Which of 12 crystals that contain yttrium has a maximum zone-centre phonon frequency without LO shift of 644.2 cm⁻¹, within 10.0 cm⁻¹? To answer this, the maximum zone-centre phonon frequency without LO shift is calculated candidate by candidate at the PET-MAD-S 1.6+D3(BJ) level using UPET. For each candidate, the mean nearest-neighbour distance is already available from earlier calculations and is reported below.

| candidate | structure | mean nearest-neighbour distance (Å) |
|---|---|---|
| Y5AlP6 | P-6m2 | 2.691 |
| YInN2 | R3m | 2.189 |
| CsYF4 | R-3m | 2.344 |
| Y5AlAs6 | P-6m2 | 2.774 |
| Y2Sc3In2N7 | Imm2 | 2.282 |
| RbYF4 | R-3m | 2.313 |
| Y2ScInN4 | R3m | 2.342 |
| Y6AlInN8 | C2/m | 2.323 |
| YAl2InN4 | Pmm2 | 2.097 |
| YScGaN3 | Pmmm | 2.214 |
| Y2Sc3Ga2N7 | Imm2 | 2.192 |
| Y2Sc3Al2N7 | Imm2 | 2.154 |

For crystals that contain yttrium, earlier data suggest that the maximum zone-centre phonon frequency without LO shift is mostly lower where the mean nearest-neighbour distance is larger, which is used to direct the search.

For the first candidate, Y2Sc3Ga2N7, the calculated maximum zone-centre phonon frequency without LO shift is 688.7 cm⁻¹. With the value too high, a larger mean nearest-neighbour distance is sought, and Y2Sc3In2N7 (2.282 Å) is selected. It returns 647.4 cm⁻¹. Agreement with 644.2 cm⁻¹ is achieved within the tolerance, identifying this crystal as the one sought.